## Setting pressure so that ZnS (zinc blende) has the wanted lattice parameter a

Search over pressure for ZnS (zinc blende): the lattice parameter a should come to 5.2610 Å within 0.0090 Å. Calculations: PBEsol, GPAW. Runs are limited to 0, 2.5, 5, 7.5 and 10 GPa.

The first run, at 0 GPa, gives 5.3548 Å.

The last result is too high, and pressure usually shortens the lattice parameters. The next run therefore uses 5 GPa and gives 5.2567 Å. This is within the tolerance, so the search ends.